Which of 10 crystals that contain aluminium has a formation energy of −0.3612 eV/atom, within 0.0200 eV/atom? The formation energy is calculated for one candidate at a time with PET-OMat-S in UPET.

The table below lists the mean nearest-neighbour distance of each candidate, taken from earlier calculations.

```
candidate     structure  mean nearest-neighbour distance (Å)
AlNi6Bi            Pmm2                               2.5219
Al5GaAs5P            Pm                               2.4503
AlGa2In2P5         Imm2                               2.4328
Al3Ga3Ni2Pt2         Pm                               2.4831
ZrZnAl2N4            Pm                               1.9371
AlGa2In2As4P         Cm                               2.4937
Al4Ga2As5N         P3m1                               2.3288
VAlCoCu            P4mm                               2.4950
AlNi              P-3m1                               2.4135
Al6CoCu           P-6m2                               2.4736
```

For crystals that contain aluminium, earlier results point to a trend: a larger mean nearest-neighbour distance mostly comes with a higher formation energy. The choice of candidates follows it.

For VAlCoCu, the first candidate, the result is −0.2184 eV/atom. This is too high, so a crystal with a smaller mean nearest-neighbour distance comes next: AlNi, whose mean nearest-neighbour distance is 2.4135 Å. It gives −0.1700 eV/atom. With AlNi, the result moved away from the target, so factors other than the mean nearest-neighbour distance play a part. The search goes on. The next candidate, Al4Ga2As5N, has a smaller mean nearest-neighbour distance (2.3288 Å), as the last result was too high. It gives −0.3740 eV/atom. Since the result falls within the tolerance of the target, this crystal is the answer and the search ends.